## Finding a crystal with a set band gap among crystals of space group R-3m that contain sulfur

Among 10 crystals of space group R-3m that contain sulfur, we looked for a band gap of 1.59 eV to within 0.10 eV, calculating one candidate at a time with G0W0@PBE in VASP. We did not relax the structures again. They had been relaxed earlier with PBE.

The mean atomic mass was already known for every candidate and is listed below.

```
candidate	mean atomic mass (u)
SrMgS2	44.0
KYS2	48.0
KBiS2	78.0
BaMgS2	56.4
RbYS2	59.6
CaMgS2	32.1
Pb2SeS	131.4
InCo3SnS2	67.8
NaInS2	50.5
MgS2	29.5
```

Earlier results for crystals of space group R-3m that contain sulfur showed that those with a higher mean atomic mass mostly have a smaller band gap. This guided the choice of candidates.

First calculated was InCo3SnS2, with a band gap of 0.52 eV.

Too low. The next candidate, SrMgS2, had a lower mean atomic mass of 44.0 u and came out at 4.00 eV.

Joining the last two results by a straight line gave a mean atomic mass of about 60.5 u. We took RbYS2, the nearest remaining candidate at 59.6 u, and got 3.86 eV.

The search was closed after three runs without finding a suitable crystal. To reach 1.59 eV, the mean atomic mass would have had to lie between 59.6 u and 67.8 u, going by the rule and the results obtained. The untried candidates all fell outside this range. The closest value recorded was 0.52 eV, for InCo3SnS2.